Biaxial strain in the (11-20) plane required for a given density in BP (wurtzite)

Calculations with PBE+rVV10L in VASP locate the biaxial strain in the (11-20) plane that brings the density of BP (wurtzite) to 2.883 g/cm³, within 0.006 g/cm³. The computed data cover only the settings 0, +0.8, +1.6 and +2.4 %.

Initially, at 0 %, the value is 2.968 g/cm³. The value so far is too high. Since stretching a crystal usually lowers its density, the next run uses +0.8 %, which gives 2.926 g/cm³. A linear estimate places the target at about +1.62 %. The run at the nearest setting, +1.6 %, yields 2.884 g/cm³. This meets the target within the tolerance and concludes the search.